For SiO2 (P3_221), the question was at which pressure its density would equal 2.96 g/cm³, to within 0.03 g/cm³. Runs with mBEEF in VASP were made to answer it. Only the settings 0, 4, 8 and 12 GPa were available for the runs.

Starting at 0 GPa, the first result was 2.56 g/cm³.

At this stage the result was too low. It is known that pressure raises the density, so the search moved to 4 GPa. There the value was 2.79 g/cm³.

A straight line through the last two runs reached the target at about 7.0 GPa. The nearest available setting was 8 GPa, which gave 2.96 g/cm³.

Since this fell within the tolerance, the search stopped after three runs.